# Biaxial strain in the (111) plane needed for a given density in FeSi (P2_13)

Goal: find the biaxial strain in the (111) plane at which the density of FeSi (P2_13) reaches 6.607 g/cm³, within 0.010 g/cm³. Calculations with TPSS in VASP. The available settings are -1, 0, +1 and +2 %, and no others can be run.

The first calculation, at 0 %, returns 6.507 g/cm³. Current result: too low. Because stretching a crystal usually lowers its density, -1 % is the setting to try next. The run gives 6.601 g/cm³. That meets the target of 6.607 g/cm³ within tolerance. Search closed after two runs.